Screening crystals of three elements for a wanted maximum zone-centre phonon frequency without LO shift

The question for this entry: which of 16 crystals of three elements has a maximum zone-centre phonon frequency without LO shift of 727.4 cm⁻¹, within 20.0 cm⁻¹? We calculate the maximum zone-centre phonon frequency without LO shift with PET-OMat-S in UPET 0.3.1, one candidate at a time.

Earlier calculations give the mean nearest-neighbour distance for each candidate, as listed below.

```
candidate	mean nearest-neighbour distance (Å)
Ta3Nb2C5 (Immm)	2.2368
NbSi3C4 (P3m1)	1.9300
Al4CuRh (I422)	2.5686
Al2PN (Cm)	2.0294
VMoN2 (R-3m)	2.0974
Ni3Cu5Pt2 (C2/m)	2.5530
ZrWTe8 (P422)	2.8768
SiGeSn3 (R3m)	2.6319
CrCuTe2 (P-3m1)	2.7839
Co3Pd3Sb2 (P4mm)	2.6455
Gd2Ti2O7 (Fd-3m)	2.0462
HfNiSi2 (P4/mmm)	2.7079
InBN2 (R-3m)	2.0104
In3AsP2 (P3m1)	2.5948
La2CuAu (P4/mmm)	3.2118
LiCuBi (half-Heusler)	2.7530
```

A useful guide for crystals of three elements: in earlier results, a larger mean nearest-neighbour distance mostly came with a lower maximum zone-centre phonon frequency without LO shift. We choose candidates with this in mind.

1. The first candidate is Co3Pd3Sb2. Its maximum zone-centre phonon frequency without LO shift comes out as 222.7 cm⁻¹.
2. Below target, so we go to NbSi3C4, whose mean nearest-neighbour distance is smaller at 1.9300 Å. Result: 844.1 cm⁻¹.
3. Drawing a straight line through the last two points, we expect the target near a mean nearest-neighbour distance of 2.0644 Å. So we take Gd2Ti2O7 (2.0462 Å) and get 734.5 cm⁻¹.

That is close enough to 727.4 cm⁻¹, and this crystal is the one we were after.